### Target density of CsF (rock salt) and the corresponding share of F replaced by Cl

At what share of F replaced by Cl does CsF (rock salt) have a density of 4.1 g/cm³, within 0.1 g/cm³? This is determined by calculation, using PBEsol in VASP 6.6.1. Calculations can only be run at the following settings: 0, 25, 50, 75 and 100 %.

The initial run was made at 100 % and gave 3.4 g/cm³. Starting from an extreme setting produced a value that is too low, so every remaining candidate lies on the opposite side. Running 50 % next yields 3.8 g/cm³. The step helped but did not go far enough. The next run, at 25 %, gives 4.1 g/cm³. This is within tolerance of the target, so the search ends after three runs.